The question here is at which pressure the lattice parameter a of Cu3Au (Cu3Au type) reaches 3.6573 Å, to within 0.0030 Å. We answer it with SCAN calculations in VASP. The set of possible runs is fixed: 0, 4, 8 and 12 GPa.

At 0 GPa, the first value obtained is 3.7059 Å. The value so far is too high. Since pressure usually shortens the lattice parameters, the next run moves to 8 GPa, which gives 3.6587 Å. That is close enough to the target of 3.6573 Å, and the search stops after two runs.